We sought the strain along [1-100] under uniaxial stress at which the transverse strain of Te (P3_121) reaches -0.266 % within 0.060 %, using LDA calculations in SIESTA 5.4.2. Calculations are available only at the following settings: -2, -1, +1 and +2 %.

The first run, at -1 %, gives 0.303 %. Because a crystal that is stretched in one direction usually shrinks across it, a value that is too high indicates on which side the target lies. The next run was therefore made at +2 % and yielded -0.566 %. A straight line through the last two runs reaches the target at about +1.0 %. The nearest available setting, +1 %, gives -0.294 %. This agrees with the target of -0.266 % within the tolerance, and the search ends after three runs.